SCAN calculations in VASP are used to identify, among 11 crystals with the rock-salt structure, a crystal whose maximum zone-centre phonon frequency without LO shift equals 212.28 cm⁻¹ within 20.00 cm⁻¹. One candidate is calculated at a time. The following table lists the candidates together with their mean nearest-neighbour distance, taken from earlier calculations.

```
candidate  mean nearest-neighbour distance (Å)
HfC                                      2.307
SnP                                      2.778
InS                                      2.812
AgI                                      3.047
SrO                                      2.579
HfN                                      2.247
ZnO                                      2.134
InSe                                     2.929
ZrN                                      2.292
AgBr                                     2.881
VC                                       2.072
```

Candidates are selected on the basis that, for crystals with the rock-salt structure, earlier results mostly link a larger mean nearest-neighbour distance with a lower maximum zone-centre phonon frequency without LO shift. The search begins with SnP, for which a maximum zone-centre phonon frequency without LO shift of 124.65 cm⁻¹ is calculated. As the result is too low, HfC is calculated next, its mean nearest-neighbour distance of 2.307 Å being smaller. It yields 420.89 cm⁻¹. The target is estimated at a mean nearest-neighbour distance of about 2.639 Å by a straight line through the last two points, and SrO, with 2.579 Å, is the closest remaining choice. It gives 220.57 cm⁻¹. With this value, the target of 212.28 cm⁻¹ is reached, and this crystal was taken as the answer after three runs.